## Finding the strain along [110] under uniaxial stress that gives CaO (rock salt) a chosen volume per atom

Our goal: tune the strain along [110] under uniaxial stress until the volume per atom of CaO (rock salt) comes to 13.47 Å³, to within 0.01 Å³. Each run is an r2SCAN+D3(BJ) calculation done in the unnamed plane-wave code. The list of possible settings is short: -1.6, -0.8, 0, +0.8 and +1.6 %. Nothing outside that list can be run.

The first run is at 0 %, and it gives 13.60 Å³.

The value so far is too high. We know that stretching a crystal usually gives it more volume, so the next setting should be on the side this points to. That is −1.6 %, and it gives 13.47 Å³.

That is within the tolerance of the target, so the search ends here.